## Searching crystals that contain strontium for a target formation energy

Using GPAW at the r2SCAN level, I search 12 crystals that contain strontium for a formation energy of −0.5179 eV/atom, with a tolerance of 0.1000 eV/atom, calculating one candidate at a time.

The mean nearest-neighbour distance of each candidate is known from earlier calculations and is listed in the table below.

```
candidate            mean nearest-neighbour distance (Å)
SrFe2As2 (I4/mmm)                                   2.50
SrAuAs (P6_3/mmc)                                   2.85
SrGeTeS6 (P312)                                     2.46
SrSn2 (P6/mmm)                                      3.16
BaSrMgTeO6 (F-43m)                                  2.12
RbSr3AsSe2 (P4/mmm)                                 3.10
BaSrHf2O6 (Fm-3m)                                   2.25
SrTiAl2O6 (I-42m)                                   1.96
BaSr2Sn3O9 (P4/mmm)                                 2.20
SrSi2Ge2 (P-3m1)                                    2.61
SrHfO3 (I4/mcm)                                     2.19
SrCaAsBr (P4/mmm)                                   3.06
```

In earlier results for crystals that contain strontium, candidates with a larger mean nearest-neighbour distance mostly showed a higher formation energy. I choose the next candidate accordingly.

I start with BaSr2Sn3O9, whose formation energy comes out as −2.4559 eV/atom. With the result below the target, I move to SrAuAs, whose mean nearest-neighbour distance of 2.85 Å is larger. The calculation gives −1.0649 eV/atom. A linear estimate from the last two points gives a mean nearest-neighbour distance of about 3.11 Å. I therefore calculate RbSr3AsSe2, with 3.10 Å the closest remaining, and get −1.5241 eV/atom. The value for RbSr3AsSe2 runs against the expected trend, so I cannot rely on the mean nearest-neighbour distance alone. With the result below the target, I move to SrSn2, whose mean nearest-neighbour distance of 3.16 Å is larger. The calculation gives −0.4626 eV/atom. I therefore take this crystal as the one I was looking for, since its result meets the target within the tolerance. In total I made four runs.